# Which biaxial strain in the (001) plane gives SiGe5N8 (Pm) the minimum direct gap we want

So for SiGe5N8 (Pm), we're looking for the biaxial strain in the (001) plane where the minimum direct gap comes out at 3.28 eV, within 0.01 eV. The runs are LAK, done in VASP 6.6.1. Before these runs, the structures had already been relaxed, using r2SCAN. We can't pick any setting we like. We can run at -0.8, 0, +0.8 and +1.6 %, and only there.

Start with 0 %. It comes out at 3.37 eV. We're above the target. Which way to move? One run can't say. So we try +0.8 %, and get 3.28 eV. That is within the tolerance. We stop here.